### Hunting through films with (100) faces for a target ionisation energy

I had 12 films with (100) faces and wanted one with an ionisation energy of 7.31 eV, give or take 0.10 eV. Using SCAN in VASP 6.6.1, I calculated the ionisation energy for one candidate after another. The atomic positions and cells had been relaxed with PBEsol before I ran these calculations.

Before choosing, it helps to look at the band gap of the candidates, which earlier calculations have already supplied. The table below gathers them.

```
candidate,crystal structure,film,band gap (eV)
Al2O3(100),C2/m,11.5 Å,5.1
OsSbSe(100),P2_1/c,11.7 Å,0.2
La3Ga3Se2O7(100),–,"8 Å, Se at the surface",1.5
SiO2(100),P4_12_12,5.0 Å,6.4
GaInO3(100),C2/m,19.0 Å,2.3
ZrGeO4(100),Cmmm,13.1 Å,1.6
LiBiTeSe(100),Pmn2_1,4.5 Å,1.4
Mg4ZnO5(100),C2/m,17.2 Å,0.5
TiO2(100),C2/m,11.7 Å,3.2
In3As2P(100),Imm2,8.5 Å,1.2
Ga3AsP2(100),I-4m2,5.8 Å,0.4
MgZnO2(100),Pmn2_1,9.8 Å,2.6
```

In earlier results for films with (100) faces, a larger band gap is mostly paired with a higher ionisation energy. I used that pattern to decide which candidate to try.

1. The first candidate is MgZnO2(100), and its ionisation energy comes out as 5.98 eV.
2. The value is too low, so the next candidate has a larger band gap: Al2O3(100), at 5.1 eV, giving 7.29 eV.

This crystal fits the target of 7.31 eV, and I stopped there after two runs.